The question is which of 11 crystals of space group I4_1/amd reaches an elastic constant C11 of 321 GPa to within 10 GPa. Candidates are calculated one after another with SevenNet-0 in SevenNet.

For each candidate, the volume per atom is already available from previous calculations, as follows.

```
candidate	volume per atom (Å³)
SnO2	14.24
ZrSiO4	11.32
HfSiO4	10.98
ZrSiS4	21.72
HfO2	14.23
SnSiO4	11.08
CaZnO2	12.15
LuAsS4	24.60
HfNbO4	10.81
TiO2	11.74
BSbO4	9.42
```

Within crystals of space group I4_1/amd, the volume per atom and the elastic constant C11 have so far tended to move in opposite directions, those with a larger volume per atom mostly having a lower elastic constant C11. This informs the selection.

First to be calculated is ZrSiO4, with 368 GPa.

The result exceeds the target. The next candidate therefore has a larger volume per atom: HfO2 (14.23 Å³), which gives 325 GPa.

This is the crystal that was sought, and the search ends.